**Finding the pressure at which Cu2O (Pn-3m) reaches a target density**

To answer at which pressure the density of Cu2O (Pn-3m) reaches 6.7 g/cm³ within 0.1 g/cm³, runs with PBEsol in Quantum ESPRESSO are carried out. Within this work, runs are possible at 0, 5, 10, 15 and 20 GPa and at no other settings.

Starting at 15 GPa, the calculation gives 6.9 g/cm³. It is known that pressure raises the density. With the present value too high, the next run therefore uses 10 GPa, which yields 6.7 g/cm³. With this value inside the tolerance, the search is complete after two runs.